Finding the strain along [100] under uniaxial stress that gives ZnCdF4 (Cmmm) a chosen volume per atom

Using PBEsol in VASP, we look for the strain along [100] under uniaxial stress that brings the volume per atom of ZnCdF4 (Cmmm) to 13.29 Å³, within 0.01 Å³. The runs can only be made at the following settings: -3, -2, -1 and 0 %.

A first calculation at 0 % yields 13.45 Å³. To correct a value that is too high, we use the fact that stretching a crystal usually gives it more volume. This leads to -1 %, and the run gives 13.39 Å³. The last two runs define a straight line, which crosses the target at about -2.7 %. At -3 %, the nearest available setting, the result is 13.29 Å³. Since this is close enough to 13.29 Å³, the search is complete.